## Identification among crystals that contain molybdenum of a crystal with a given density of states near the Fermi level

Which of 13 crystals that contain molybdenum has a density of states near the Fermi level of 0.317 states/eV per atom, to within 0.020 states/eV per atom? Candidates are calculated one after another with WC in Elk. The structural parameters on which these values rest were obtained in an earlier relaxation with r2SCAN.

The table below gives the known mean atomic mass for every candidate.

```
candidate    structure  mean atomic mass (u)
TiMoSi2           Pmm2                    50
Ti2GaMo         P4/mmm                    65
NbMoN2           P-3m1                    54
MoB               Cmcm                    53
NbMo2        CdI2 type                    95
WMoSi4          P4/mmm                    65
TiMoSi4         P4/mmm                    43
TaNbMo2P4         Pmm2                    74
TiMoN2           P-3m1                    43
CuIrMo2           Pmm2                   112
NbMoSi4         P4/mmm                    50
Ti3MoSi2Ge2       Pmm2                    55
HfMo2C3          P-3m1                    68
```

Earlier results for crystals that contain molybdenum show that those with a higher mean atomic mass mostly have a higher density of states near the Fermi level. This trend guides the choice of the next candidate.

The search begins with TaNbMo2P4, for which the calculated density of states near the Fermi level is 0.374 states/eV per atom. That is too high, so the next candidate has a lower mean atomic mass: HfMo2C3, at 68 u. It gives 0.529 states/eV per atom. The result for HfMo2C3 moved away from the target, contrary to the rule of thumb, which shows that the mean atomic mass alone does not decide the outcome. The search continues. With the value too high, TiMoSi4 is chosen next for its lower mean atomic mass of 43 u. The calculation returns 0.335 states/eV per atom. The result is within the tolerance, and the search ends with this crystal.